**Searching crystals of space group I4/mcm for a target maximum zone-centre phonon frequency without LO shift**

This search looks among 11 crystals of space group I4/mcm for one whose maximum zone-centre phonon frequency without LO shift equals 841.59 cm⁻¹, within 30.00 cm⁻¹. Candidates are calculated one after the other with PBEsol in SIESTA. Before the search begins, the mean nearest-neighbour distance of each candidate is taken from earlier calculations and listed in the table that follows.

\begin{tabular}{lr}
\hline
candidate & mean nearest-neighbour distance (Å) \\
\hline
Ba2Mg & 3.65 \\
NaGaSe2 & 2.64 \\
InRuSn4 & 2.89 \\
MgMnO3 & 1.92 \\
InTe & 3.02 \\
InP & 2.74 \\
MnZnO3 & 1.90 \\
NaGaTe2 & 2.85 \\
NaGaS2 & 2.50 \\
InS & 2.71 \\
TlS & 2.78 \\
\hline
\end{tabular}

The choice of candidates is guided by earlier results for crystals of space group I4/mcm: there, a larger mean nearest-neighbour distance mostly comes with a lower maximum zone-centre phonon frequency without LO shift.

1. The first candidate is NaGaS2, with a calculated maximum zone-centre phonon frequency without LO shift of 386.48 cm⁻¹.
2. Because the value is too low, the search turns to MnZnO3, which has a smaller mean nearest-neighbour distance (1.90 Å). The calculation gives 920.46 cm⁻¹.
3. From the last two points, a straight line predicts a mean nearest-neighbour distance of roughly 1.99 Å. The nearest remaining crystal is MgMnO3, with 1.92 Å. It yields 853.42 cm⁻¹.

That meets the target of 841.59 cm⁻¹ within the tolerance, and the search stops after three runs.